Here is a search problem. Which of these 11 crystals of space group P2_1/c has a band gap of 2.6 eV to within 0.2 eV? We answer it with the unnamed code at the PBEsol level, one candidate after another. Earlier calculations give the mean nearest-neighbour distance for each candidate, as listed here.

```
candidate	mean nearest-neighbour distance (Å)
La2ScGaO6	2.081
BaSnS2	2.695
RhP2	2.250
ZrSnO4	2.069
Rh2SiGe	2.410
SrTiGeO5	1.860
ZnP4	2.236
MgInPO5	1.705
La2ScAlO6	2.028
OsAsS	2.342
ZrS2	2.520
```

Earlier results for crystals of space group P2_1/c show that those with a larger mean nearest-neighbour distance mostly have a smaller band gap. We use this to guide the choice.

Starting with MgInPO5, we get 2.9 eV. That's above the target. Next is SrTiGeO5, whose mean nearest-neighbour distance is larger at 1.860 Å, and it gives 2.9 eV. Too high a result points to a larger mean nearest-neighbour distance, and ZrSnO4, at 2.069 Å, is calculated next, yielding 2.6 eV. This crystal fits the target, and the search is done.